Here we look for a crystal among 14 crystals of space group P4/mmm with a mean nearest-neighbour distance of 2.642 Å, within 0.050 Å, calculating the mean nearest-neighbour distance with PBE in VASP candidate by candidate. The table below gives the known mean atomic mass for each candidate.

```
candidate   mean atomic mass (u)
CaLa                          89
Fe2Ni5Cu3                     60
Sr3Zr2HfO9                    51
Na2Si2O5                      20
TiMn2Co4Sb                    64
TiNbAl2Ru4                    75
K5I2N                         58
FePd3                         94
NbRuPb2O6                     70
Mg2Mn6CN                      40
Cs2ZrBr2F4                    66
KLaNb2Se6                     84
Sr2AlBiO6                     51
LaTiSO2                       50
```

As a guide, earlier results show that crystals of space group P4/mmm with a higher mean atomic mass mostly have a larger mean nearest-neighbour distance. The first candidate is NbRuPb2O6, and its mean nearest-neighbour distance comes out as 2.146 Å. Since the result is below the target, a crystal with a higher mean atomic mass comes next. CaLa, at 89 u, gives 3.708 Å. The last two results, joined by a straight line, suggest a mean atomic mass of about 76 u. Next is therefore TiNbAl2Ru4, at 75 u, the nearest remaining candidate, giving 2.652 Å. That matches 2.642 Å within the tolerance, so this crystal is the one sought, found after three runs.